Which of 15 crystals of four elements has a bulk modulus of 35 GPa, within a tolerance of 5 GPa? To answer this, the bulk modulus is computed for each candidate in turn with LDA in SIESTA.

For each candidate the volume per atom is known from prior calculations, as set out below.

```
candidate   structure  volume per atom (Å³)
CsZn4AsP2      P4/mmm                20.403
Al4TeSe2S         R3m                24.750
Cd2Sn2Se3S        R3m                23.517
BaSnSO6         F-43m                12.201
Zn2SiSnP4         I-4                20.120
LiAl2AgTe4        I-4                28.999
Cd2HgSeS2        P3m1                25.354
CaAg2GeO4       I-42m                14.616
LiAgPbN2        P-4m2                14.563
MgPbTeSe          R3m                26.641
Ti2IBrN2         Pmm2                18.220
ZnCdHg2Te4      P-42m                32.438
SrCaSbI          Pmmm                33.145
Sr2TiNbO6      P4/mmm                12.154
Zr2BrN2Cl         R3m                17.287
```

Prior results for crystals of four elements suggest that the bulk modulus is mostly lower where the volume per atom is larger, and the search makes use of this relation.

Starting with Ti2IBrN2, the calculated bulk modulus amounts to 62 GPa.

As the result is too high, Cd2Sn2Se3S is chosen next, its volume per atom of 23.517 Å³ being larger. It produces 70 GPa.

For Cd2Sn2Se3S, the result moved away from the target in spite of the rule of thumb. Evidently the volume per atom is not all that matters, and further candidates are considered. Since the value exceeds the target, the search turns to a crystal with a larger volume per atom, namely LiAl2AgTe4 (28.999 Å³). The result is 42 GPa.

A linear estimate from the last two results puts the target near a volume per atom of 30.369 Å³. Of the candidates still available, ZnCdHg2Te4, at 32.438 Å³, is closest, and its calculation yields 48 GPa.

Against the expectation from the rule of thumb, ZnCdHg2Te4 gives a value further from the target. The volume per atom is therefore not the sole factor, and the search proceeds. As the result is too high, SrCaSbI is chosen next, its volume per atom of 33.145 Å³ being larger. It produces 36 GPa.

With this value the search is complete, as this crystal meets the requirement.